Maximum zone-centre phonon frequency without LO shift of NbMnAlCo (F-43m) as a function of biaxial strain in the (001) plane

The aim was to find the biaxial strain in the (001) plane for which the maximum zone-centre phonon frequency without LO shift of NbMnAlCo (F-43m) equals 356 cm⁻¹ within 1 cm⁻¹. All runs used PBEsol in GPAW. Calculations are available only at the following settings: -1.5, -1, -0.5 and 0 %.

We began at 0 %, which yields 337 cm⁻¹. The first run used the extreme setting and returned a value that was too low. This left settings on a single side of it, of which -0.5 % was tried next. The result was 343 cm⁻¹. The straight line through the last two points meets the target at roughly -1.58 %. We therefore ran -1.5 %, the nearest available setting, and obtained 355 cm⁻¹. This lies within the tolerance of the target value, and the search therefore stops here.